This section finds the biaxial strain in the (0001) plane at which Si3SnC4 (P3m1) has a mean nearest-neighbour distance of 1.9366 Å, within 0.0007 Å. The runs use vdW-DF-cx in SIESTA 5.4.2. The available runs are limited to 0, +1, +2 and +3 %.

At 0 %, the first run gives 1.9226 Å. So far the value is too low. It is known that stretching a crystal usually moves its atoms apart. The search therefore moves to +1 %, which gives 1.9274 Å. A straight line through the last two runs reaches the target at about +2.9 %. The nearest setting available is +3 %. It gives 1.9364 Å. The result is close enough to the target. The search took three runs.